The task is to find the biaxial strain in the (001) plane at which Mn3Fe2Ni5 (P4/mmm) has a volume per atom of 11.979 Å³, within 0.010 Å³. The calculations are carried out with PET-OMat-S in UPET 0.3.1. The runs are restricted to -0.75, 0, +0.75 and +1.5 %, and no other settings can be used.

The first calculation is made at -0.75 % and gives 11.899 Å³. The current value is too low, and stretching a crystal usually gives it more volume. This points towards 0 %, where the result is 11.976 Å³. As this falls within the tolerance, we stop the search, having made two runs in total.